Target: a minimum direct gap of 1.460 eV, within 0.060 eV, among 12 films that contain arsenic. Method: PBE in GPAW 26.7.0, one candidate per run.

For each candidate, the table lists the mean nearest-neighbour distance obtained in earlier calculations.

```
candidate          crystal structure    film  mean nearest-neighbour distance (Å)
GaIn2As3(11-20)                 P3m1   8.5 Å                                2.569
Ga2InBiAs2(11-20)               P3m1   6.4 Å                                2.597
BaCd2As2(10-11)                P-3m1   7.1 Å                                2.815
In2AsP(100)                   Pmn2_1   8.6 Å                                2.580
Al2AsP(11-20)                   P3m1   6.0 Å                                2.378
Al2InAs2P(100)                  Imm2   4.1 Å                                2.406
SrZn2As2(11-20)                P-3m1   6.4 Å                                2.620
In3SbAsP(010)                     Cm   4.4 Å                                2.593
GaAlAs2(11-20)                  P3m1  10.1 Å                                2.465
Ga5InAs6(010)                     Cm   6.2 Å                                2.503
Al4InAs2P3(010)                   Cm   6.0 Å                                2.401
Mg2As2O7(110)                   C2/m  15.5 Å                                1.776
```

Among films that contain arsenic, a larger mean nearest-neighbour distance has mostly gone together with a smaller minimum direct gap in earlier results. The search uses this as a guide. The first candidate is Ga2InBiAs2(11-20), with a minimum direct gap of 0.326 eV. The value is too low. We move to a smaller mean nearest-neighbour distance and take Al2AsP(11-20) (2.378 Å), which gives 1.400 eV. This value satisfies the tolerance, and the search among the crystals stops with this one.